Which of 12 crystals of space group P3m1 that contain sulfur has a Debye temperature of 181.5 K, within 5.0 K? To answer this, PET-OMat-S calculations are run in UPET 0.3.1 on one candidate after another.

Earlier calculations provide the volume per atom of each candidate, and the table below summarises them.

```
candidate,volume per atom (Å³)
MgZn2SeS2,22.3
Zn5HgS6,21.2
Zn2Hg2TeS3,25.5
MgZn5Se2S4,21.8
Cd2HgSeS2,27.6
Zn2BeSeS2,19.4
ZnCd5Se3S3,27.0
Zn2HgTe2S,28.6
Cd2TeS,31.0
Mg3Cu3SeS5,20.9
Zn2CdHgS4,23.3
ZnCuS2,18.9
```

The choice was guided by a trend seen in earlier results for crystals of space group P3m1 that contain sulfur, namely that a larger volume per atom mostly comes with a lower Debye temperature. As a starting point, MgZn2SeS2 is calculated, giving a Debye temperature of 306.1 K. Since the result lies above the target, the next candidate should have a larger volume per atom. This is Zn2HgTe2S, with 28.6 Å³, and its calculation gives 182.2 K. This value meets the target within the tolerance, so this crystal is the one being looked for.